# Selecting among crystals of space group P6/mmm by elastic constant C33

This section identifies which of 17 crystals of space group P6/mmm reaches an elastic constant C33 of 89.19 GPa to within 20.00 GPa. Each candidate is calculated in turn with PET-OMAD-S in UPET.

Values of mean nearest-neighbour distance for all candidates, known from earlier calculations, are collected in the table below.

| candidate | mean nearest-neighbour distance (Å) |
|---|---|
| ReMoO6 | 1.875 |
| Mg3TiB8 | 1.992 |
| BaLaAl2Si2 | 2.796 |
| In | 3.018 |
| CaLi10Cd | 2.897 |
| Mg3ScB8 | 2.007 |
| YRu3B2 | 2.309 |
| TiB2 | 1.949 |
| SrGa2Au3 | 2.764 |
| YZr3B8 | 2.058 |
| NaZn2 | 2.744 |
| HfBe5 | 2.227 |
| ZrNbB4 | 2.025 |
| LaAg3Si2 | 2.725 |
| MgB2 | 2.009 |
| ScB2 | 2.039 |
| LaCu5 | 2.576 |

Among crystals of space group P6/mmm, a larger mean nearest-neighbour distance mostly goes with a lower elastic constant C33, according to earlier results. The search uses this trend.

The first candidate is LaAg3Si2, with a calculated elastic constant C33 of 158.47 GPa. To lower the result, we select CaLi10Cd, with a larger mean nearest-neighbour distance of 2.897 Å. Its value is 24.54 GPa. Linear estimation from the last two results points to a mean nearest-neighbour distance of about 2.814 Å. We take BaLaAl2Si2, whose mean nearest-neighbour distance of 2.796 Å is the closest available, and obtain 76.72 GPa. It is the crystal that was looked for, and the search ends here.